This entry determines, by calculations with SCAN in VASP 6.6.1, the biaxial strain in the (0001) plane that brings the minimum direct gap of AlBP2 (P3m1) to 1.12 eV within 0.02 eV. The calculations start from structures relaxed beforehand with r2SCAN. The available runs are limited to the settings -2, -1, 0, +1 and +2 %.

The search begins at 0 %, which gives 1.28 eV. The value exceeds the target. As one run does not reveal the direction, +1 % is tried next, giving 1.20 eV. A straight line through the last two runs reaches the target at about +2.0 %. The nearest available setting, +2 %, gives 1.11 eV. The search concludes at +2 %, where the value of 1.11 eV satisfies the target of 1.12 eV, after three runs.